Single layers: selection by effective electron mass

Which of 8 single layers has an effective electron mass of 0.73 mₑ, within 0.03 mₑ? To answer this, the effective electron mass is calculated for one candidate at a time with PBE in CP2K 2026.2. The calculations start from structures previously relaxed with PBEsol.

Known from earlier calculations, the minimum direct gap of the candidates is as follows.

```
candidate	minimum direct gap (eV)
SbCl3	2.846
InCl3	4.005
BiCl3	3.420
AsCl3	3.207
Sb4Se5S	0.886
As4Se5S	1.123
BiSbTe3	1.073
Bi4Se5S	1.292
```

Previous results show a trend within single layers: a larger minimum direct gap mostly goes with a larger effective electron mass. The search uses this to choose.

The first candidate is AsCl3, with a calculated effective electron mass of 0.68 mₑ. This is too low, so a crystal with a larger minimum direct gap comes next: BiCl3, whose minimum direct gap is 3.420 eV. It gives 0.74 mₑ. The target is met by BiCl3, which gives 0.74 mₑ. In total, two runs were needed.